For CsK3 (P4/mmm), the density is to be brought to 1.53 g/cm³ within 0.02 g/cm³ by choosing the share of K replaced by Na. Runs use PBEsol in GPAW. No setting other than 0, 33.3, 66.7 and 100 % can be run.

The first run, at 100 %, gives 1.65 g/cm³. Since the first run sat at the edge of the available settings and its value was too high, the remaining settings all lie on one side. Of these, 33.3 % is tried next and gives 1.41 g/cm³. The last two runs, joined by a straight line, point to about 67 %. The run is made at 66.7 %, the nearest setting, and gives 1.54 g/cm³. That meets the target: at 66.7 % the value is 1.54 g/cm³, against 1.53 g/cm³, after three runs.